Screening crystals of space group P-6m2 by degree of spin polarisation near the Fermi level

We look for a crystal with a degree of spin polarisation near the Fermi level of 25 %, within 1 %. There are 9 crystals of space group P-6m2 to choose from. Each candidate is calculated on its own, with PW91 in VASP. Before these calculations, the structures were relaxed with a different method, PBE.

We already know the mean atomic mass of all candidates. The table gives it.

\begin{tabular}{lr}
\hline
candidate & mean atomic mass (u) \\
\hline
Sc2Ni2Br3N3 & 49 \\
Fe2BiP & 88 \\
Fe2SbP & 66 \\
Sc2CoSiN4 & 29 \\
Sc2Ni2I3N3 & 63 \\
Ca3VAs2C & 48 \\
Fe2GeP & 54 \\
Sc2MnSiN4 & 29 \\
Sc2CrSiN4 & 28 \\
\hline
\end{tabular}

Among crystals of space group P-6m2, the degree of spin polarisation near the Fermi level is mostly higher where the mean atomic mass is higher. This is known from earlier results. We choose candidates with it in mind. For Sc2CrSiN4, the first candidate, the degree of spin polarisation near the Fermi level is 14 %. This is too low. So we pick a crystal with a higher mean atomic mass: Ca3VAs2C, with 48 u. It gives 22 %. We draw a straight line through the last two results. It points to a mean atomic mass of about 56 u. The closest remaining crystal is Fe2GeP (54 u). Its result is 37 %. From the last two points, a straight line suggests a mean atomic mass near 49 u. We take Sc2Ni2Br3N3, which has 49 u. The result is 25 %. The search ends here, after four runs. This is the crystal we looked for.